Calculations with LDA in GPAW determine at which biaxial strain in its plane the electron affinity of WMoS4 (single layer) reaches 4.491 eV, to within 0.030 eV. No setting other than 0, +1, +2 and +4 % can be run.

At 0 %, the first run yields 4.209 eV. Since the first run sat at the edge of the available settings and fell short of the target, the search can move in one direction only. +1 % comes next and yields 4.350 eV. By a linear estimate the target lies at about +2.0 %. The run at +2 %, the nearest setting, gives 4.508 eV. This matches the target within the tolerance. The search ends here, after three runs.